We determine the biaxial strain in the (0001) plane for which the maximum zone-centre phonon frequency without LO shift of Sb2Te3 (R-3m) equals 175.36 cm⁻¹ within 1.00 cm⁻¹, and we do so by running PBE+D3(BJ) calculations in VASP 6.6.1. For this question, the available settings are -4.5, -3, -1.5 and 0 %, and we cannot compute any values in between.

The first run, at −1.5 %, gives 171.41 cm⁻¹. We are below the target but cannot yet tell which way to go, so we run at −3 % as well. This gives 178.26 cm⁻¹. The search ends here without a setting that works. Between −3 % and −1.5 % the result crosses 175.36 cm⁻¹, but both values fall outside the tolerance. Of the two, −3 % comes closest with 178.26 cm⁻¹. A straight line between them hits the target at roughly −2.4 %.